Crystals of space group P-6m2 that contain chlorine: screening by volume per atom

Target: a volume per atom of 38.974 Å³ ± 1.000 Å³, sought among 11 crystals of space group P-6m2 that contain chlorine. Each candidate is a separate MACE-MPA-0 calculation in MACE. The candidates and their previously known mean atomic mass are listed here.

```
candidate	mean atomic mass (u)
Ba2TlPCl2	96.8
NaNbNCl	41.3
K3ICl2	52.5
CaCdAsCl	65.7
Mn2PCl	44.1
CsBa2AsCl2	92.2
KNbNCl	45.4
Cs6IClO2	99.2
Tl3ICl2	135.2
RbNbNCl	57.0
LiNbNCl	37.3
```

Earlier results for crystals of space group P-6m2 that contain chlorine show that those with a higher mean atomic mass mostly have a larger volume per atom, and this guided the choice of candidates.

First candidate: Mn2PCl, 16.384 Å³. As the result falls short of the target, the next candidate has a higher mean atomic mass. Cs6IClO2 (99.2 u) yields 41.091 Å³. With the result too high, the next choice is CsBa2AsCl2, which has a lower mean atomic mass (92.2 u). The calculation gives 39.340 Å³. The result lies within the tolerance, which makes this the crystal being looked for.